**A scan over the biaxial strain in its plane to reach a wanted band gap for ZrHf2S6 (single layer)**

For ZrHf2S6 (single layer), we look for the biaxial strain in its plane at which the band gap comes to 0.959 eV within 0.010 eV. All runs use PBEsol and are done in VASP. Runs can be done at -0.75, 0, +0.75 and +1.5 %, but not at any setting in between or beyond.

At 0 %, the first result is 1.056 eV. Since the result is too high and the direction is not yet known, we make a second run at −0.75 %. The result is 0.960 eV. This lies within the tolerance, and we stop here after two runs.